Screening crystals of three elements for a target Young's modulus

The task is to identify, among 10 crystals of three elements, one with a Young's modulus of 373.91 GPa within 10.00 GPa. Calculations with PET-MAD-S 1.6 in UPET are carried out for one candidate at a time. For each candidate, the volume per atom has been determined in earlier calculations. These values are as follows.

```json
[
  {"candidate": "SiGe3Sn2", "structure": "Cmc2_1", "volume per atom (Å³)": 26.074},
  {"candidate": "Hf3Ti3Si4", "structure": "Amm2", "volume per atom (Å³)": 16.596},
  {"candidate": "Ge5Te4S", "structure": "Cm", "volume per atom (Å³)": 26.695},
  {"candidate": "ZrTa6C7", "structure": "C2/m", "volume per atom (Å³)": 11.360},
  {"candidate": "TaWSi4", "structure": "C2/m", "volume per atom (Å³)": 13.816},
  {"candidate": "SnSiO4", "structure": "F-43m", "volume per atom (Å³)": 22.170},
  {"candidate": "Cd8Se5S3", "structure": "C2/m", "volume per atom (Å³)": 21.874},
  {"candidate": "Al5As4P", "structure": "Imm2", "volume per atom (Å³)": 22.430},
  {"candidate": "AlBAs2", "structure": "P-4m2", "volume per atom (Å³)": 18.177},
  {"candidate": "Li3BiO4", "structure": "Pmn2_1", "volume per atom (Å³)": 11.905}
]
```

Among crystals of three elements, earlier results indicate that a larger volume per atom mostly goes with a lower Young's modulus. The selection of candidates is guided accordingly.

The first candidate is Ge5Te4S, whose Young's modulus comes out as 51.89 GPa. Since the value falls short of the target, the next candidate was chosen with a smaller volume per atom. This is ZrTa6C7, at 11.360 Å³, and the result was 368.66 GPa. The result matches the target of 373.91 GPa, so this is the crystal that was looked for.